Searching films that contain hafnium for a chosen ionisation energy

The task is to find which of 12 films that contain hafnium has an ionisation energy of 8.2 eV, within 0.2 eV. We shall calculate the ionisation energy with r2SCAN in GPAW 26.7.0, taking one candidate after another. From earlier calculations we already know the band gap of each candidate:

| candidate | crystal structure | film | band gap (eV) |
|---|---|---|---|
| Zr2HfS6(10-10) | P-3m1 | 8.1 Å | 1.57 |
| HfNbO4(100) | P-42_1m | 9.6 Å | 0.56 |
| HfSnO4(010) | Pnc2 | 7.3 Å | 2.91 |
| HfSnS4(110) | Imma | 7.8 Å | 1.19 |
| HfTiO4(010) | P2_12_12 | 5.1 Å | 3.38 |
| HfSiO4(110) | I4_1/amd | 9.3 Å | 5.11 |
| HfNbNO3(100) | P2_1 | 9.9 Å | 2.92 |
| HfTiSe4(010) | P2_1/m | 7.7 Å | 1.01 |
| SrHfSb2(11-20) | R-3m | 8.4 Å | 0.37 |
| MgHf2O5(001) | Cmcm | 5.2 Å | 3.86 |
| HfC(0001) | P6_3/mmc | 7.0 Å | 0.99 |
| Hf2N2O(101) | I4/mmm | 3.7 Å | 3.42 |

We can use earlier results for films that contain hafnium here: those with a larger band gap mostly have a higher ionisation energy, so this guides the choice.

We start with HfTiO4(010), whose ionisation energy comes out as 7.0 eV. Since the value is too low, we look for a larger band gap. HfSiO4(110) has 5.11 eV, and its result is 8.2 eV. With 8.2 eV, HfSiO4(110) is close enough to 8.2 eV, so we can stop here.